Target: an elastic constant C33 of 58.76 GPa, within 10.00 GPa, among 10 crystals of three elements. Each candidate is calculated with PET-OMat-S in UPET 0.3.1, one after the other. Earlier calculations give the mean nearest-neighbour distance of each candidate, listed below.

```
candidate  structure  mean nearest-neighbour distance (Å)
GaMo2C           R3m                                2.280
Zn3Te2S         P3m1                                2.517
Ru6WMo         P-6m2                                2.691
Co5NiAg6        P3m1                                2.613
LaVN2         P4/mmm                                2.343
Cd5Te4Se         R3m                                2.811
CrCuS2          R-3m                                2.211
Ga2AsP          P3m1                                2.416
MgCuBi        P4/nmm                                2.811
HfSiN2        P4/mmm                                2.238
```

Earlier results for crystals of three elements show that those with a larger mean nearest-neighbour distance mostly have a lower elastic constant C33. The search uses this to choose the next candidate.

The first candidate is GaMo2C, with an elastic constant C33 of 304.60 GPa. Too high. The next candidate, Ru6WMo, has a larger mean nearest-neighbour distance of 2.691 Å and gives 475.54 GPa. The result for Ru6WMo moved away from the target, against the rule of thumb, so mean nearest-neighbour distance is not all that counts. The search continues. To lower the result, the search moves to a larger mean nearest-neighbour distance, choosing Cd5Te4Se (2.811 Å). Its result is 62.33 GPa. This crystal meets the target of 58.76 GPa, found after three runs.